Which of 12 crystals of four elements has a mean nearest-neighbour distance of 2.5927 Å, within 0.0300 Å? We calculate the mean nearest-neighbour distance for one candidate at a time, with PET-MAD-S 1.6 in UPET 0.3.1. Known mean atomic masses of the candidates:

| candidate | structure | mean atomic mass (u) |
|---|---|---|
| FeNiP2Br2 | Pm | 56.05 |
| AlB6Sb3N4 | Cm | 36.65 |
| HfTi2TaSi4 | Pmmm | 70.94 |
| Y2MgAg2Sn | P3m1 | 89.43 |
| Al3GaInP5 | Imm2 | 42.04 |
| MgZn3Hg2Se6 | Cm | 91.29 |
| SiGe2SnO8 | P2/m | 35.00 |
| ZrTaNbN3 | Imm2 | 67.85 |
| TiTa2VSi8 | Cm | 57.12 |
| AlGaCu2S4 | I-4 | 44.00 |
| TiMoSiC | R3m | 45.98 |
| NaAlSeS | R3m | 40.25 |

Among crystals of four elements, a higher mean atomic mass has mostly gone with a larger mean nearest-neighbour distance in earlier results, and the choice follows this.

We start with TiMoSiC. Its mean nearest-neighbour distance comes out as 2.2352 Å.

This is too low, so next is a crystal with a higher mean atomic mass: HfTi2TaSi4, with 70.94 u. It gives 2.6052 Å.

This crystal is therefore the one looked for. Search complete after two runs.